The aim is to find the pressure at which ZnNiCu2 (P4/mmm) has a lattice parameter a of 3.5435 Å within 0.0020 Å, using PBEsol calculations in VASP. Runs are available only at 0, 1.5, 3, 4.5 and 6 GPa.

The first run, at 6 GPa, gives 3.5037 Å.

Because pressure usually shortens the lattice parameters, a value that is too low calls for a move toward 3 GPa. That run gives 3.5222 Å.

A linear estimate from the last two runs puts the target near −0.5 GPa. The closest setting available is 0 GPa, and it yields 3.5422 Å.

The result matches the target of 3.5435 Å within the tolerance, so the search stops after three runs.

The runs described above are summarized below in chronological order.

| pressure (GPa) | a (Å) |
|---|---|
| 6 | 3.5037 |
| 3 | 3.5222 |
| 0 | 3.5422 |